### Finding the biaxial strain in the (0001) plane that gives Ca2AuBrO2 (R-3m) the birefringence we want

At which biaxial strain in the (0001) plane does Ca2AuBrO2 (R-3m) reach a birefringence of -0.1091, within 0.0030? I worked this out with PBEsol calculations in the unnamed code. The setup allows runs at -4.5, -3, -1.5 and 0 %, but not at any other setting.

I started at 0 %, which gave -0.0572.
After the first result came back too high at an end of the range, the search could only go one way. -3 % was next in line and returned -0.0908.
Drawing a straight line through the last two results puts the target near -4.6 %, so I went to the closest setting, -4.5 %, and got -0.1086.
That was close enough, so the search ended after three runs.